Searching films with (11-20) faces for a wanted electron affinity

We look for an electron affinity of 4.08 eV, within 0.07 eV, among 13 films with (11-20) faces. The electron affinity is calculated with HSE06@PBE in GPAW, one candidate at a time. The geometry of each crystal was relaxed earlier, using PBEsol.

From earlier calculations, each candidate has a known band gap. The table collects them.

| candidate | crystal structure | film | band gap (eV) |
|---|---|---|---|
| K3Na2Bi5S10(11-20) | – | 10 Å, Na at the surface | 1.73 |
| CaPbS2(11-20) | R-3m | 8.1 Å | 2.55 |
| ZnGaPS(11-20) | R3m | 5.7 Å | 2.00 |
| Ag2IBr(11-20) | R3m | 8.9 Å | 2.83 |
| SnPbSeS(11-20) | R3m | 6.3 Å | 0.63 |
| GaP(11-20) | wurtzite | 9.6 Å | 2.26 |
| InAlN2(11-20) | R3m | 6.6 Å | 2.03 |
| GaAlN2(11-20) | R3m | 7.8 Å | 3.20 |
| SiGe(11-20) | P3m1 | 3.9 Å, H-capped | 2.83 |
| MgCd2O3(11-20) | P3m1 | 3.4 Å | 3.13 |
| NaLiCl2(11-20) | R-3m | 9.4 Å | 5.92 |
| ZnCdSe2(11-20) | R3m | 4.1 Å | 3.00 |
| GaBN2(11-20) | R3m | 7.2 Å | 3.13 |

Earlier results give us a rule of thumb for films with (11-20) faces. When the band gap is larger, the electron affinity is mostly smaller. This guides which candidate we try.

Our first calculation is for NaLiCl2(11-20). It gives 1.45 eV.

This is too low, so we go to a crystal with a smaller band gap. That is ZnGaPS(11-20), with 2.00 eV. Its result is 4.27 eV.

Using a straight line through the last two results, we aim for a band gap near 2.26 eV. The best match left is GaP(11-20), at 2.26 eV. It gives 3.64 eV.

The result is too low. We move to a smaller band gap and take InAlN2(11-20) (2.03 eV). It gives 4.07 eV.

The search is over after four runs: this crystal is the one we were looking for.